The aim here is to find the biaxial strain in the (001) plane that gives Ba2SnO4 (I4/mmm) a band gap of 2.789 eV within 0.010 eV. All calculations were done with PBEsol in the unnamed code. Only -1.6, -0.8, 0, +0.8 and +1.6 % can be used as settings.

A first run at −1.6 % results in 2.930 eV. First run: an extreme setting, and the value is too high. There is nothing further out in that direction, so the search moves the other way. 0 % gives 2.792 eV. The value is within the tolerance, so the search was complete after two runs.